**Determining the share of Zn replaced by Mg needed for a given band gap of Zn3Be2O5 (Imm2)**

Here the aim is to adjust the share of Zn replaced by Mg until the band gap of Zn3Be2O5 (Imm2) comes within 0.100 eV of 5.098 eV. Each run is a calculation with LAK in VASP 6.6.1. The crystal structures used here had previously been relaxed with PBEsol. It should be kept in mind that runs are possible at 0, 33.3, 66.7 and 100 % and at no other settings.

At 0 %, the calculated value is 2.644 eV.

With the first run at an end of the range and its result too low, the remaining candidates lie on one side. 66.7 % is run next and gives 3.930 eV.

The change went the right way but fell short. A further step, to 100 %, yields 5.110 eV.

The result meets the target of 5.098 eV within the tolerance, and no further runs are needed.